Using rev-vdW-DF2 in Quantum ESPRESSO 7.5, we calculate the density of states near the Fermi level of 11 crystals that contain zirconium one by one until one reaches 1.50 states/eV per atom, within 0.03 states/eV per atom. The crystal structures were relaxed beforehand with PBEsol, a different method from the one used for the values here. For all candidates the mean atomic mass is known beforehand. The table below gives it.

```
candidate  structure  mean atomic mass (u)
ZrAg       CsCl type                  99.5
ZrTiMoSi6         P2                  44.8
Zr2CN           R-3m                  52.1
ZrN        rock salt                  52.6
Zr2HfWC4          Cm                  74.1
ZrHfMoSi6         P2                  59.4
ZrAg            R-3m                  99.5
ZrSiGe2         P3m1                  66.1
ZrNbV2Si4       Pmm2                  49.8
ZrAg          P4/nmm                  99.5
Zr2TiNbN4       Pmmm                  47.4
```

To choose among the candidates, we use what earlier results for crystals that contain zirconium show: a higher mean atomic mass mostly comes with a higher density of states near the Fermi level.

The search starts with ZrNbV2Si4, which gives 0.70 states/eV per atom.

Since the result lies below the target, we turn to a crystal with a higher mean atomic mass. This is ZrAg (CsCl type), at 99.5 u, and it gives 1.48 states/eV per atom.

This crystal meets the target of 1.50 states/eV per atom, and the search stops after two runs.